The task is to find, among 11 single layers, one whose electron affinity is 4.443 eV, within 0.100 eV. I calculate candidates one by one with r2SCAN+D4 in VASP. These values use structures that I first relax with PBEsol.

The table below lists the band gap of each candidate from earlier calculations.

```
candidate  band gap (eV)
GaSe                 2.6
InSbTe2Se            0.7
AlN                  3.4
InSe                 2.2
BePO3                3.8
AlBN2                3.8
Al3BN4               3.4
AlB3N4               4.6
Sb2Se3               1.0
BN                   5.2
Sb2SeS2              1.1
```

Among single layers, a larger band gap mostly goes with a smaller electron affinity, according to earlier results. That guides which candidate I try. First comes InSe. Its electron affinity is 4.094 eV. Since the result lies below the target, I pick Sb2SeS2, whose band gap is smaller at 1.1 eV. It gives 4.216 eV. Too low, so I move to a smaller band gap. InSbTe2Se has 0.7 eV and comes out at 4.852 eV. From the last two results, a straight line gives about 1.0 eV for the band gap. I take Sb2Se3 (1.0 eV), the nearest candidate left, and get 4.276 eV. The search stops here. Going by the results and the rule that guides the search, the crystal we want has a band gap from 0.7 eV to 1.0 eV. No remaining candidate falls there, and the nearest value I find is 4.276 eV, for Sb2Se3.